Calculations with SevenNet-0 in SevenNet 0.13.0 were used to find the biaxial strain in the (001) plane at which Si2GeSn3N8 (Pm) has a volume per atom of 13.955 Å³, within 0.020 Å³. The calculations are limited to -0.75, 0, +0.75 and +1.5 %.

The first run, at 0 %, gave 14.062 Å³. So far the result is too high. It is known that stretching a crystal usually gives it more volume. The search therefore moves to -0.75 %. There the value is 13.941 Å³.

The target of 13.955 Å³ was met at -0.75 %, with 13.941 Å³, after two runs. An interpolation between the runs places the exact value of 13.955 Å³ at about -0.663 %.